Calculations with PBEsol in GPAW 26.7.0 determine which strain along [001] under uniaxial stress brings the band gap of Mg3ZnO4 (P4/mmm) to 2.67 eV, within 0.02 eV. The settings at which a run can be performed are -4.5, -3, -1.5 and 0 %, and no intermediate values are available.

At -4.5 %, the first calculation yields 2.91 eV. Because the starting setting lies at the edge of the range and its result is too high, the remaining settings all lie on one side. Of these, -3 % is run next and yields 2.79 eV.

The last two runs define a straight line that meets the target at about -1.5 %. At -1.5 %, the nearest setting available, the result is 2.68 eV. The result matches 2.67 eV within the tolerance. The search ends here.